Which of 8 films that contain zinc has an ionisation energy of 4.95 eV, within 0.08 eV, is settled here by calculating the candidates one after another with HSE06 in VASP. For each candidate, the band gap is already known from earlier calculations and is given in the following table.

```
candidate	crystal structure	film	band gap (eV)
ZnGaAgSe3(010)	Cm	10.0 Å	2.327
SrZn2P2(11-20)	P-3m1	4.0 Å	2.190
ZnHgS2(11-20)	R3m	5.9 Å	2.509
Sr2ZnAsP(110)	Cmc2_1	16.3 Å	1.294
Ta2ZnO6(001)	P4_2/mnm	13.7 Å	4.169
ZnAlPS(11-20)	R3m	5.7 Å	1.976
HgZnTe2(110)	I-42d	13.4 Å	1.599
ZnAlSbTe(11-20)	R3m	4.3 Å	2.522
```

Earlier results for films that contain zinc show that those with a larger band gap mostly have a higher ionisation energy. This guides the choice among the candidates.

With ZnAlPS(11-20) as the first candidate, the result is 6.16 eV. The result is too high, so the next candidate should have a smaller band gap: Sr2ZnAsP(110), at 1.294 eV, which gives 3.00 eV. Linear estimation from the last two results gives a band gap of about 1.715 eV. Of the remaining crystals, HgZnTe2(110), at 1.599 eV, lies nearest, and it yields 5.48 eV. Taken together, the three runs narrow the expected band gap of the wanted crystal to the range between 1.294 eV and 1.599 eV, with 4.95 eV as the aim. None of the candidates not yet tried lies in that range, so the search stops here. The closest value obtained was 5.48 eV, for HgZnTe2(110).